# Screening of crystals that contain praseodymium for a given volume per atom

We screen 10 crystals that contain praseodymium for a volume per atom of 22.1 Å³, with a tolerance of 0.4 Å³. Each calculation uses PBE+U in VASP 6.6.1 and treats a single candidate. Each candidate is listed with its known mean atomic mass.

| candidate | structure | mean atomic mass (u) |
|---|---|---|
| SrPr2CoO5 | I4/mcm | 56.5 |
| Li4Pr2EuSi4 | Immm | 52.2 |
| PrGd2Ru | Pnma | 139.1 |
| Pr3Mn4PbO12 | Pm | 52.1 |
| BaPr2Mn3O9 | C2/m | 48.5 |
| PrCrO3 | Pnma | 48.2 |
| Sr6Pr2Fe4O15 | C2 | 47.1 |
| Sr2PrMn3O9 | C2/c | 41.7 |
| PrEu2Al7Ga4 | Immm | 65.2 |
| Pr2Ni2O5 | Pbam | 53.2 |

Among crystals that contain praseodymium, those with a higher mean atomic mass mostly have a larger volume per atom, according to earlier results. The search uses this trend.

We start with Pr2Ni2O5, which gives 12.7 Å³. This falls short of the target. The next candidate has a higher mean atomic mass. We choose PrEu2Al7Ga4, with 65.2 u, which yields 20.7 Å³. The value lies below the target, so we move to a higher mean atomic mass. PrGd2Ru has 139.1 u and gives 28.5 Å³. A total of three runs did not yield the wanted crystal. The search rule, together with these results, points to a mean atomic mass between 65.2 u and 139.1 u. None of the untried candidates has a mean atomic mass within these bounds. The result closest to the target was that of PrEu2Al7Ga4, at 20.7 Å³.